# Finding the biaxial strain in the (0001) plane at which Ga8AsP7 (R3) reaches a set in-plane stress

Which biaxial strain in the (0001) plane brings the in-plane stress of Ga8AsP7 (R3) to -2.5 GPa, within 0.2 GPa? Calculations with SevenNet-l3i5, done in SevenNet, settle this. Runs are possible only at -2, -1, +1 and +2 %.

At +1 %, the first run gives 1.2 GPa.

The value is too high. We know that more stretching needs more tensile stress. So we move to -2 %. The result is -2.5 GPa. This lies within the tolerance. The search is complete after two runs.